Locating the strain along [110] under uniaxial stress at which GaAs (zinc blende) attains a target mean nearest-neighbour distance

Objective: the strain along [110] under uniaxial stress at which GaAs (zinc blende) has a mean nearest-neighbour distance of 2.416 Å, to within 0.001 Å. Method: LDA as implemented in CP2K 2026.2. Calculations are available only at the following settings: -2.4, -1.2, 0, +1.2 and +2.4 %.

The first run, at 0 %, gives 2.434 Å. The current value is too high. Since stretching a crystal usually moves its atoms apart, the next run uses -1.2 % and gives 2.425 Å. A straight line through the last two runs reaches the target at about -2.4 %. The nearest available setting, -2.4 %, gives 2.416 Å. The target of 2.416 Å is thus reached within tolerance after three runs.